From a set of 12 crystals of space group P-3m1 that contain oxygen, a crystal with an elastic constant C44 of 49.34 GPa, within 4.00 GPa, is to be found. For this, MACE-MPA-0 calculations in MACE 0.3.16 are carried out on one candidate after another.

The formation energy of each candidate is known from earlier calculations and is listed below.

<table>
<tr><th>candidate</th><th>formation energy (eV/atom)</th></tr>
<tr><td>Ba3Zr2TiO9</td><td>-3.33</td></tr>
<tr><td>AlGaCu2O4</td><td>-1.83</td></tr>
<tr><td>Ti4Al2CO</td><td>-1.11</td></tr>
<tr><td>BaSr2Ti3O9</td><td>-3.27</td></tr>
<tr><td>ScGaCu2O4</td><td>-1.97</td></tr>
<tr><td>GaCu2BiO4</td><td>-1.09</td></tr>
<tr><td>CdCu2SnO4</td><td>-0.96</td></tr>
<tr><td>AlGa3Ag4O8</td><td>-1.55</td></tr>
<tr><td>CsAg3O2</td><td>-0.50</td></tr>
<tr><td>ScInCu2O4</td><td>-1.89</td></tr>
<tr><td>Ca2ZnO3</td><td>-2.51</td></tr>
<tr><td>Ti2NbO6</td><td>-2.78</td></tr>
</table>

Earlier results for crystals of space group P-3m1 that contain oxygen show that those with a higher formation energy mostly have a lower elastic constant C44. This guides the choice of candidates.

For CdCu2SnO4, the first candidate, the result is 11.66 GPa.

This is below the target, so a crystal with a lower formation energy is taken next. The choice is AlGaCu2O4, whose formation energy is -1.83 eV/atom, and it gives 35.18 GPa.

Joining the last two results by a straight line places the target near a formation energy of -2.35 eV/atom. Among the candidates left, Ca2ZnO3 (-2.51 eV/atom) is the closest, and its calculation yields 51.17 GPa.

The crystal thus meets the target of 49.34 GPa, and the search concludes.